The aim was to find which of 11 crystals of three elements has a transverse speed of sound of 3.930 km/s, within 0.100 km/s. Candidates were calculated one after another using PET-OMat-S in UPET.

The volume per atom of each candidate is known from earlier calculations and is listed below.

```json
[
  {"candidate": "TaV2N3 (P-6m2)", "volume per atom (Å³)": 9.450},
  {"candidate": "Hf3Si3N8 (R3)", "volume per atom (Å³)": 11.845},
  {"candidate": "Nb4C3N2 (C2/m)", "volume per atom (Å³)": 12.609},
  {"candidate": "GaAlAs2 (P-4m2)", "volume per atom (Å³)": 23.679},
  {"candidate": "TiV3W8 (P-4m2)", "volume per atom (Å³)": 16.953},
  {"candidate": "AlInPt5 (P4/mmm)", "volume per atom (Å³)": 16.677},
  {"candidate": "KScGa8 (C2/m)", "volume per atom (Å³)": 20.651},
  {"candidate": "CrHSe2 (Cmcm)", "volume per atom (Å³)": 18.961},
  {"candidate": "RbKSr6 (P-6m2)", "volume per atom (Å³)": 59.586},
  {"candidate": "CaCu4Sb12 (Im-3)", "volume per atom (Å³)": 25.515},
  {"candidate": "MgAl2O4 (spinel)", "volume per atom (Å³)": 9.744}
]
```

In earlier results for crystals of three elements, crystals whose volume per atom is larger mostly have a lower transverse speed of sound. We rely on this trend when selecting candidates.

TaV2N3 was calculated first and gave a transverse speed of sound of 4.965 km/s. With the result above the target, we turned to CrHSe2, whose volume per atom of 18.961 Å³ is larger. It yielded 2.156 km/s. The last two results define a straight line that reaches the target at a volume per atom of about 12.954 Å³. The nearest remaining candidate, Nb4C3N2 with 12.609 Å³, gave 3.866 km/s. It is therefore the crystal that was looked for. The search required three runs.